# Finding the strain along [001] under uniaxial stress that gives Sr2ZrTiO6 (I4/m) its wanted volume per atom

For Sr2ZrTiO6 (I4/m), we search for the strain along [001] under uniaxial stress that brings the volume per atom to 12.860 Å³, within 0.005 Å³. Each run uses r2SCAN in the unnamed plane-wave code. The available runs use -1, -0.5, 0, +0.5 and +1 %, and nothing lies in between.

At +0.5 %, the first calculation yields 12.928 Å³. At this point the value is too high. The next run uses 0 %, because stretching a crystal usually gives it more volume, and it gives 12.901 Å³. We continue in the same direction to -0.5 %, since the last step did not go far enough. The result is 12.874 Å³. The value moves toward the target without reaching it. A run further on, at -1 %, returns 12.847 Å³. Neither -1 % nor -0.5 % reaches the target within the tolerance, although their results lie on either side of 12.860 Å³, and no setting exists between them. The search therefore reports -1 %, the closer of the two, with 12.847 Å³. Connecting the two results by a straight line gives about -0.76 % for the target.